Calculations with r2SCAN in the unnamed plane-wave code, one candidate at a time, are used to find which of 12 crystals of space group Cmc2_1 has a band gap of 2.905 eV, within 0.200 eV. The table below lists the formation energy for each candidate, taken from earlier calculations.

| candidate | formation energy (eV/atom) |
|---|---|
| LaSbO4 | -2.568 |
| Zn2GaNO2 | -1.295 |
| CdHg2SeS2 | -0.416 |
| Ag5PS4 | -0.165 |
| Ga2BP3 | -0.410 |
| ScTaO4 | -3.340 |
| ZrHf2AlN | -1.070 |
| Si2N2O | -1.830 |
| ZnCd2Te3 | -0.561 |
| ZnPbF4 | -2.576 |
| Mg2ZnSe2S | -1.308 |
| Hf2N2O | -2.218 |

Earlier calculations on crystals of space group Cmc2_1 show that the band gap mostly decreases as the formation energy increases. This rule, which we apply only to crystals of space group Cmc2_1, guides the choice. For the first candidate, ScTaO4, we obtain a band gap of 4.153 eV. The result is above the target. The next candidate should have a higher formation energy, so we take LaSbO4 (-2.568 eV/atom) and obtain 2.996 eV. Since this crystal meets the target, the search is finished after two runs.